## The longitudinal speed of sound of crystals that contain zinc: a screening study

The task is to find, among 9 crystals that contain zinc, one with a longitudinal speed of sound of 6.66 km/s, within 0.10 km/s. Candidates are calculated one after another with MACE-MPA-0 in MACE. The table below gives the volume per atom for each candidate, taken from earlier calculations.

```json
[
  {"candidate": "Ca2ZnCdO4 (Cm)", "volume per atom (Å³)": 15.765},
  {"candidate": "HfZn4SiO8 (I-4)", "volume per atom (Å³)": 12.915},
  {"candidate": "MgZnO2 (P-4m2)", "volume per atom (Å³)": 12.257},
  {"candidate": "ZnAg2SnO4 (C2/m)", "volume per atom (Å³)": 14.209},
  {"candidate": "Zn4AlInO7 (P6_3/mmc)", "volume per atom (Å³)": 12.021},
  {"candidate": "Zn2SiGeSb4 (Pc)", "volume per atom (Å³)": 28.868},
  {"candidate": "Mg2Zn2Ge3SnO12 (R3)", "volume per atom (Å³)": 10.608},
  {"candidate": "Zn3WN4 (Pmc2_1)", "volume per atom (Å³)": 12.903},
  {"candidate": "ZnHg3Se4 (Cm)", "volume per atom (Å³)": 29.021}
]
```

Among crystals that contain zinc, a larger volume per atom has mostly gone with a lower longitudinal speed of sound in earlier results. This guides which candidate to try next.

The search begins with Ca2ZnCdO4, for which the longitudinal speed of sound is 5.27 km/s. Since the result is below the target, the next candidate should have a smaller volume per atom. We choose Mg2Zn2Ge3SnO12 (10.608 Å³), which gives 6.65 km/s. So Mg2Zn2Ge3SnO12 is the crystal we were looking for, with a result of 6.65 km/s.